**Exercise: screening crystals that contain lead for a chosen effective electron mass**

Which of 12 crystals that contain lead has an effective electron mass of 0.250 mₑ, within 0.020 mₑ? I calculate the effective electron mass with PBEsol in VASP, one candidate at a time. For the structures themselves I relied on a prior relaxation with PBE. From earlier calculations I already know the band gap of every candidate:

| candidate | band gap (eV) |
|---|---|
| HfAl2PbO6 (Imm2) | 2.930 |
| SrSn2PbO6 (P4/mmm) | 0.948 |
| LaTaPb2O6 (R-3) | 2.734 |
| Sr4Zr2SnPbO12 (P4/m) | 1.716 |
| K2Si2Pb2O7 (P-3) | 3.038 |
| MgPbSeS (P3m1) | 1.064 |
| ZrSnPb2O6 (P4/mmm) | 2.180 |
| ZrSn2PbO6 (P4/mmm) | 1.330 |
| Ba3ZrSnPbO9 (Amm2) | 0.726 |
| Sr2ZrPbO6 (P4/mbm) | 1.147 |
| Cs2SnPbI3Cl3 (Pmmm) | 0.974 |
| BaPbSO5 (Cm) | 3.411 |

To pick candidates, I rely on what earlier results show for crystals that contain lead: those with a larger band gap mostly have a larger effective electron mass.

Starting with HfAl2PbO6, I find 1.103 mₑ.

Since the value is too high, I move to Ba3ZrSnPbO9, whose band gap is smaller at 0.726 eV. The result is 0.240 mₑ.

With this result I have found the crystal I was looking for.